The biaxial strain in the (010) plane at which the mean nearest-neighbour distance of ZrCl4 (P2/c) reaches 2.398 Å, within 0.001 Å, is sought by calculations with PBE+D3(BJ) in VASP. The available settings are limited to -2.4, -1.2, 0, +1.2 and +2.4 %.

The first run, at 0 %, gives 2.395 Å. The value obtained so far is too low. Since stretching a crystal usually moves its atoms apart, +2.4 % was run next, and 2.401 Å was obtained. A linear estimate from the last two runs places the target at about +1.2 %. The run is made at +1.2 %, the nearest available setting, and gives 2.398 Å. With 2.398 Å at +1.2 %, the target is reached.